## How the pressure can be chosen to give Ba2SrTi3O9 (Cmmm) a set mean nearest-neighbour distance

Using rigid-ion Morse in LAMMPS 22 Jul 2025, we search for the pressure at which the mean nearest-neighbour distance of Ba2SrTi3O9 (Cmmm) equals 2.131 Å to within 0.003 Å. We should keep in mind that runs are possible only at 0, 4, 8, 12 and 16 GPa.

The first run, at 16 GPa, gives 2.090 Å. To correct a value that is too low, we use the fact that pressure usually brings the atoms closer together. It points to 8 GPa as the next setting, for which we find 2.116 Å. Fitting a straight line to the last two points, we expect the target at about 3.4 GPa, so the next run is at 4 GPa, the nearest available setting. It yields 2.130 Å. Since this is within the tolerance of the target, the search ends at this point.